Matching a required Young's modulus within a set of crystals of space group C2/m that contain oxygen

The search is for a crystal among 12 crystals of space group C2/m that contain oxygen whose Young's modulus is 78.31 GPa within 6.00 GPa. Calculations with PET-OMAD-S in UPET 0.3.1 are done for one candidate at a time. From earlier calculations, volume per atom is available for every candidate and is given in the table below.

```
candidate	volume per atom (Å³)
AlCo2CuO4	9.8
Ba2Nb2O7	20.1
GaIn2Cu3O6	12.7
Sr2Nb2O7	17.6
Li3In2CoO6	10.0
Ca2Nb2O7	15.8
Ti4Fe2O	12.7
CoHgPd2O4	12.8
In2Cu3RhO6	12.9
Ga2InCu3O6	11.8
MgSb2O6	12.5
Ga2O3	10.6
```

Earlier results for crystals of space group C2/m that contain oxygen indicate that those with a larger volume per atom mostly have a lower Young's modulus, and the choice was guided by this.

1. Starting with Ti4Fe2O, a value of 233.72 GPa is found.
2. To bring the result down, Ba2Nb2O7 was tried, having a larger volume per atom of 20.1 Å³. It gives 43.94 GPa.
3. Taking the last two results as a straight line, the target corresponds to a volume per atom of roughly 18.8 Å³. Sr2Nb2O7 (17.6 Å³) is the nearest remaining candidate, and 64.49 GPa is obtained for it.
4. From a straight line through the two most recent results, a volume per atom of about 15.9 Å³ is expected to meet the target. Ca2Nb2O7, with 15.8 Å³, is nearest among those left and yields 81.38 GPa.

This crystal meets the tolerance and is the one that was looked for.